The question here is at which biaxial strain in the (001) plane the mean nearest-neighbour distance of AlGaIn2N4 (Cm) comes to 1.994 Å, to within 0.001 Å. Calculations with PBE in SIESTA 5.4.2 are used to find it. For this question, results are available only for -1, 0, +1 and +2 %.

A first run at 0 % gives a value of 2.001 Å.

We know that stretching a crystal usually moves its atoms apart. With the current value too high, this points to −1 % as the next setting, and the run there gives 1.994 Å. This is within the tolerance, so the search ends here.